We searched for the pressure at which Al (fcc) had a density of 3.00 g/cm³, allowing a deviation of 0.03 g/cm³. All runs used EAM in LAMMPS 22 Jul 2025. We could only run calculations at 0, 5, 10, 15 and 20 GPa, so we limited the search to these settings.

We started at 0 GPa and got 2.70 g/cm³.
We were too low at this stage. Since pressure raises the density, we moved to 10 GPa, on the side that should correct this. That run gave 2.99 g/cm³.
That was close enough, and the search ended here.